### Tuning the strain normal to the plane of Ti3Te4 (C2/m) through the biaxial strain in the (001) plane

We searched for the biaxial strain in the (001) plane that gave Ti3Te4 (C2/m) a strain normal to the plane of -0.278 %, within 0.060 %. The calculations used PET-OMat-S in UPET. The answer had to come from runs at -1, -0.5, +0.5 and +1 %. Those were the only settings allowed.

First we tried -0.5 %. That gave 0.325 %. We had a value that was too high. The physics was clear: a crystal that is stretched in a plane usually gets thinner across it. So +0.5 % came next. Its result was -0.278 %. This lay within the tolerance of the target, so we stopped.